The exercise asked which of 9 crystals that contain oxygen had an effective electron mass of 0.401 mₑ, within 0.010 mₑ. The effective electron mass was calculated with PBE+D3(BJ) in CP2K, one candidate at a time. The structures used here had first been relaxed with a different method, r2SCAN.

Before the search, we gathered the band gap of each candidate from earlier calculations:

```
candidate   structure  band gap (eV)
SiO2           P6_222           5.68
Si3GeSeN4O         P1           3.62
MgSiO3         P2_1/c           4.90
Sr2MgPb2O7    P-42_1m           1.56
In2Ge2O7        Fd-3m           1.36
Sr2MgSn2O7    P-42_1m           2.51
Na2H3CO4F      P2_1/m           5.30
Na2BiSbO6          R3           1.70
MgAlInO4         Imma           2.67
```

The choice was guided by earlier results for crystals that contain oxygen: among them, a larger band gap mostly came with a larger effective electron mass. Starting with In2Ge2O7, we found an effective electron mass of 0.188 mₑ. Since the value was below the target, the search moved to a larger band gap with Si3GeSeN4O, at 3.62 eV, which gave 0.711 mₑ. According to a straight line through the two latest points, the target corresponded to a band gap near 2.28 eV. We chose Sr2MgSn2O7, whose band gap of 2.51 eV came closest, and obtained 0.396 mₑ. The value was close enough to 0.401 mₑ, and the search stopped with this crystal.